# Finding the biaxial strain in the (001) plane at which Na2TaNbO6 (P4/mmm) reaches a target band gap

We sought the biaxial strain in the (001) plane at which the band gap of Na2TaNbO6 (P4/mmm) reaches 1.769 eV, within 0.008 eV, using optB88-vdW calculations in CP2K. Structural relaxation had been carried out beforehand with PBEsol. Only the settings -4.5, -3, -1.5 and 0 % are accessible in the present set of runs.

Our initial setting of -1.5 % gives 1.717 eV. A second run at -4.5 %, made because the first value was too low and the direction not yet known, yields 1.832 eV. At -3 %, the setting closest to the linear estimate of -2.9 %, the result is 1.771 eV. This lies within the tolerance, and the search for 1.769 eV ended after three runs.